## Searching over the pressure to reach a target density for W2Mo2SeS7 (P3m1)

The task was to find the pressure that brought the density of W2Mo2SeS7 (P3m1) to 6.747 g/cm³, within 0.010 g/cm³. Each run was an r2SCAN+D3(BJ) calculation done in VASP. We could only run calculations at 0, 0.5, 1, 1.5 and 2 GPa, so we limited the search to these settings.

We began with a run at 0 GPa, which gave 6.555 g/cm³. We were too low at this stage. Since pressure raises the density, we moved to 0.5 GPa, on the side that should correct this. That run gave 6.624 g/cm³. From the last two points, a straight line gave about 1.39 GPa for the target. The nearest available setting was 1.5 GPa. It gave 6.744 g/cm³. That result fell within the tolerance of the target, and we ended the search after three runs.